**Formation energy as a selection criterion for crystals that contain vanadium**

This entry seeks a crystal with a formation energy of -0.25 eV/atom, within 0.03 eV/atom, among 12 crystals that contain vanadium. Each candidate is calculated in turn with PET-OMat-S, using UPET. Values of the mean nearest-neighbour distance from earlier calculations are given for each candidate in the table below.

```
candidate   structure  mean nearest-neighbour distance (Å)
TaNb2VN4         P3m1                                 2.19
ZrHf2V           Imm2                                 2.80
VMoSi2Ge2        F222                                 2.54
HfVCN          P4/mmm                                 2.15
HfTaVC2           R3m                                 2.16
NaVS2            R-3m                                 2.56
VWN2             R-3m                                 2.11
V2C             Fd-3m                                 2.01
V3Ge       Cu3Au type                                 2.68
VFeSi2           P2_1                                 2.32
ZrVCN          P4/mmm                                 2.16
ScVAlAs            Pm                                 2.58
```

For crystals that contain vanadium, earlier calculations indicate that the formation energy is mostly higher where the mean nearest-neighbour distance is larger. The selection of candidates follows this trend.

1. ZrHf2V is taken first. Its formation energy is 0.14 eV/atom.
2. The value lies above the target, so VMoSi2Ge2, whose mean nearest-neighbour distance of 2.54 Å is smaller, is calculated next, giving -0.26 eV/atom.

The result falls within the tolerance of the target, so this is the crystal being sought.